**Finding the strain along [0001] under uniaxial stress at which V2W3N5 (P-6m2) reaches a given density**

In this exercise we look for the strain along [0001] under uniaxial stress at which V2W3N5 (P-6m2) has a density of 12.36 g/cm³, within 0.01 g/cm³. The calculations are done with PBE in VASP 6.6.1. The setting cannot be varied freely here, because results can be obtained at -1.2, 0, +1.2 and +2.4 % and at no other values.

At +1.2 %, the starting point, the result is 12.28 g/cm³. So far the value is too low. Since stretching a crystal usually lowers its density, the next setting should lie on the side that corrects this, and we therefore try 0 %, which gives 12.36 g/cm³. This is within the tolerance of the target, so the search ends here.